The question is which of 12 crystals that contain oxygen has a band gap of 4.37 eV, within 0.10 eV. I calculated candidates one at a time using r2SCAN in the unnamed plane-wave code. The table below gives the formation energy of each candidate, taken from earlier calculations.

```
candidate    structure  formation energy (eV/atom)
Ba4PbO5           I4/m                      -2.431
LaSc2GaO6           R3                      -3.337
LuGaO3            C2/m                      -2.965
Ti2GeSnO8         Pmmm                      -2.541
LuYO3               Cm                      -3.805
Ca2CrWO8         I-4m2                      -2.675
CO2           fluorite                       2.493
NaTa3Zn2O10     P4/mmm                      -2.293
BaNiO2            Cmcm                      -2.063
SrZrSnPbO6       F-43m                      -2.577
SrCaGe2O6       P4/mmm                      -2.429
Ba3Zr2SnO9        Cmmm                      -3.233
```

For crystals that contain oxygen, earlier results point to a pattern: a higher formation energy usually comes with a smaller band gap. That is what I went by here.

First candidate: Ba4PbO5, with 2.50 eV. Too low. I moved to LuYO3, whose formation energy is lower at -3.805 eV/atom, and got 4.36 eV. This crystal fits the target within the tolerance, and I stopped the search after two runs.